## A worked example: setting the density of Sc2InN3 (Immm) through the pressure

Here the aim is to adjust the pressure until the density of Sc2InN3 (Immm) comes within 0.009 g/cm³ of 5.863 g/cm³. Each run is a calculation with PET-MAD-S 1.6 in UPET. In the present case, a calculation can be run at 0, 2, 4 and 6 GPa only.

We begin at 6 GPa and obtain 5.976 g/cm³. The current value is too high. From physics we expect the following: pressure raises the density. Following this, we continue with 4 GPa and obtain 5.920 g/cm³.

If we draw a straight line through the last two runs, it meets the target at roughly 2.0 GPa. We therefore take the nearest available setting, 2 GPa, and obtain 5.862 g/cm³. At 2 GPa we obtain 5.862 g/cm³, which is within the tolerance. The search is complete after three runs.